### Selection from crystals of space group P4/mmm by maximum zone-centre phonon frequency without LO shift

From 11 crystals of space group P4/mmm, a crystal with a maximum zone-centre phonon frequency without LO shift of 297 cm⁻¹, within 30 cm⁻¹, is to be found. Candidates are calculated singly with PBEsol in the unnamed plane-wave code.

Known values of the mean atomic mass for all candidates are as follows.

```
candidate  mean atomic mass (u)
SrSn2PbO6                 62.82
Ti2AlW                    76.64
TiAlN2                    25.72
TaNbMo2                  116.44
LuAl2GaO6                 39.47
InAg2Au                  131.88
SrHfTi2O6                 45.78
NbAl2Ru3                  75.01
MnFe2Co                   56.39
Y2ZnPt                   109.57
BaSrTa2O6                 68.28
```

For crystals of space group P4/mmm, earlier calculations indicate that the maximum zone-centre phonon frequency without LO shift is mostly lower where the mean atomic mass is higher. Candidates are selected with this in mind.

For SrSn2PbO6, the first candidate, the maximum zone-centre phonon frequency without LO shift comes out as 738 cm⁻¹. Too high. A higher mean atomic mass is chosen next, that of TaNbMo2 (116.44 u), which yields 260 cm⁻¹. A straight line through the last two results puts the target at a mean atomic mass of about 112.29 u. Y2ZnPt comes nearest among those left (109.57 u) and gives 188 cm⁻¹. The result for Y2ZnPt moved away from the target, against the rule of thumb, so the mean atomic mass is not all that counts. The search is continued. Since the value is too low, Ti2AlW is calculated next for its lower mean atomic mass of 76.64 u. The result is 315 cm⁻¹. This crystal is therefore the one that was sought, and the search ends.